## Searching crystals that contain gallium for a target shear modulus

Among 10 crystals that contain gallium, we seek one whose shear modulus is 17.6 GPa within 2.0 GPa, calculating candidates one by one with PET-OMAD-S in UPET. The following table collects the formation energy of each candidate from earlier calculations.

```
candidate          formation energy (eV/atom)
GaInAs2N4 (P3m1)                       0.3584
Zn3GaN (Pm-3m)                         0.3320
GaIn3As2P2 (R3m)                      -0.2066
AlGa2SbAs2 (Imm2)                     -0.2448
Ga2CdS4 (I-4)                         -0.7061
Ga6SbAsP4 (C222)                      -0.3108
YAlGaN3 (C2/m)                        -1.0027
Y4AlGaN6 (P-3m1)                      -1.3849
AlGa3Bi4 (R3m)                         0.0719
AlGaSeS2 (Cm)                         -0.7704
```

The choice is guided by earlier results for crystals that contain gallium: in these, a higher formation energy mostly comes with a lower shear modulus.

GaIn3As2P2 comes first and gives 28.8 GPa.

This is too high, so a crystal with a higher formation energy is next: AlGa3Bi4, with 0.0719 eV/atom. It gives 16.9 GPa.

The search therefore ends here, with this crystal as the one sought.